Finding the share of Cr replaced by W at which Cr3Pt (Pm-3n) reaches a target lattice parameter a

The aim here is to find the share of Cr replaced by W at which the lattice parameter a of Cr3Pt (Pm-3n) equals 5.055 Å to within 0.020 Å. The calculations use SevenNet-0 as implemented in SevenNet. Calculations are available only at 0, 33.3, 50, 83.3 and 100 %.

The initial run is made at 33.3 % and gives 4.826 Å.

Since the result is too low and its dependence on the setting is not yet known, a second run follows at 0 %. It yields 4.674 Å.

A straight line through the previous two results crosses the target at about 83 %. Taking the nearest available setting, 83.3 %, yields 4.998 Å.

From a linear estimate through the last two points, the target lies at about 98 %. The next run therefore uses 100 % and gives 5.044 Å.

At 100 %, the value is 5.044 Å, within the tolerance of the target. This completes the search after four runs.